### Finding the pressure that gives CoSbS (Pmn2_1) a target density

This search aims to find the pressure at which CoSbS (Pmn2_1) attains a density of 6.989 g/cm³, to within 0.020 g/cm³, using PET-OMat-S calculations in UPET. Only the settings 0, 2.5, 5 and 7.5 GPa were available for the calculations, and any answer must be drawn from them.

A first calculation at 0 GPa gives 6.847 g/cm³. The value so far was too low. Because pressure raises the density, the next run used 2.5 GPa, which gave 6.990 g/cm³. The result falls within the tolerance, which ends the search after two runs.